The aim is to find the biaxial strain in the (0001) plane at which the density of WMoSe2S2 (P-6m2) reaches 6.960 g/cm³, to within 0.030 g/cm³. This is determined from calculations with rev-vdW-DF2 in CP2K. Runs can be carried out at -3, -1.5, 0, +1.5 and +3 %, and nowhere in between.

At 0 %, the first calculation gives 7.131 g/cm³. At this stage the result is too high. It is known that stretching a crystal usually lowers its density, so the search moved to +3 %, which gave 6.807 g/cm³. A linear estimate from the last two runs puts the target at roughly +1.6 %. The closest setting available is +1.5 %, and it gives 6.966 g/cm³. As this is within the tolerance around the target, the search ends.